We searched for the biaxial strain in the (0001) plane that brought the volume per atom of PdPt4 (R-3m) to 15.428 Å³, within 0.020 Å³, using PBE calculations performed with Quantum ESPRESSO. The grid of settings comprised -0.8, 0, +0.8 and +1.6 % only.

At +0.8 %, the initial calculation yielded 15.641 Å³. The run so far had given a value that was too high. The next setting, 0 %, was taken on the side indicated because stretching a crystal usually gives it more volume. It yielded 15.532 Å³. According to a linear estimate based on the last two runs, the target lay at about -0.76 %. The next run was therefore made at -0.8 %, giving 15.424 Å³. With this result inside the tolerance, the search ended.